This section seeks, among 11 crystals that contain palladium, a crystal whose Fermi velocity equals 2.8 ×10⁵ m/s to within 0.1 ×10⁵ m/s, with each candidate calculated in turn using PW91 as implemented in FLEUR. The geometries were not relaxed anew here, but taken from an earlier relaxation with PBEsol.

For all candidates the mean atomic mass is known in advance, as the following table shows.

| candidate | mean atomic mass (u) |
|---|---|
| Co3Pd (R-3m) | 71 |
| CuPd2Sb (P-6m2) | 100 |
| Fe3Pd (Cmmm) | 68 |
| Co3Pd (Cmmm) | 71 |
| LaPd2Si (R-3m) | 95 |
| PdPt2 (P-3m1) | 166 |
| VPd3 (I4/mmm) | 93 |
| PdIr (R-3m) | 149 |
| TiZn2Pd (Heusler) | 71 |
| Co2Pd (Immm) | 75 |
| InAuPd2 (P3m1) | 131 |

For crystals that contain palladium, earlier results indicate that a higher mean atomic mass mostly comes with a higher Fermi velocity. This relation is used to direct the search. The search opens with VPd3, for which the Fermi velocity comes to 3.0 ×10⁵ m/s. The result lies above the target, so the next candidate should have a lower mean atomic mass. This is Co2Pd, whose mean atomic mass is 75 u, and it yields 2.9 ×10⁵ m/s. With this result, the crystal in question is identified as the one that was sought, after two runs in total.